### Which of the crystals of four elements has the wanted minimum direct gap

Below, 9 crystals of four elements are examined one at a time until one has a minimum direct gap within 0.10 eV of 0.87 eV. Each minimum direct gap is calculated with r2SCANh in VASP 6.6.1. The structures used here are not relaxed with the same method. They were relaxed earlier with PBEsol. Before the search, we already know the mean atomic mass of each candidate, as listed below.

| candidate | structure | mean atomic mass (u) |
|---|---|---|
| SrTi2PbO6 | I4mm | 49 |
| ScAgTeS | Pmm2 | 78 |
| ZrHfPb2Se6 | Cm | 116 |
| ScCuTeS | Pmm2 | 67 |
| KAlAgF5 | Pmmm | 34 |
| AlGa2InS6 | R3 | 47 |
| ScAuTeS | Pmm2 | 100 |
| Ge2SeSO6 | Pm | 35 |
| Sr2BBrN2 | R-3m | 49 |

In earlier results for crystals of four elements, the minimum direct gap was mostly smaller when the mean atomic mass was higher. The next candidate is chosen with this in mind. Starting with Sr2BBrN2, we obtain 4.08 eV. The value is too high, which points to a higher mean atomic mass. The next choice, ScAuTeS at 100 u, yields 0.76 eV. The value lies below the target. The next candidate, ScAgTeS, has a lower mean atomic mass of 78 u and yields 0.93 eV. This crystal meets the target of 0.87 eV, and the search stops after three runs.